The aim is to find, among 17 crystals of space group P-3m1, one with a mean nearest-neighbour distance of 1.91 Å, within 0.04 Å. Candidates are calculated one after another with PBEsol in Quantum ESPRESSO.

The mean atomic mass of every candidate is known beforehand:

| candidate | mean atomic mass (u) |
|---|---|
| Ti2MoN3 | 39 |
| AlAuTe2 | 120 |
| Al2PbC2 | 57 |
| Ga2InN3 | 49 |
| Sc2HfN3 | 52 |
| TaMoN2 | 76 |
| SrMn2As2 | 69 |
| MgMnTe2 | 84 |
| ZrRu2N3 | 56 |
| Hf2CN | 96 |
| Hf8Al4CN3 | 99 |
| Ta2NbN3 | 83 |
| Li2LaYCu4P4 | 52 |
| YGaCu2O4 | 44 |
| SrCa2As2 | 64 |
| Mg3SeO2 | 31 |
| MgCu2SiO4 | 30 |

Previous results for crystals of space group P-3m1 suggest a link: a higher mean atomic mass mostly comes with a larger mean nearest-neighbour distance. The choice of candidates follows this.

The search starts with AlAuTe2, which gives 2.87 Å.

Too high. The search moves to a lower mean atomic mass and takes YGaCu2O4 (44 u). Its result is 1.90 Å.

That settles it: this is the crystal that was looked for.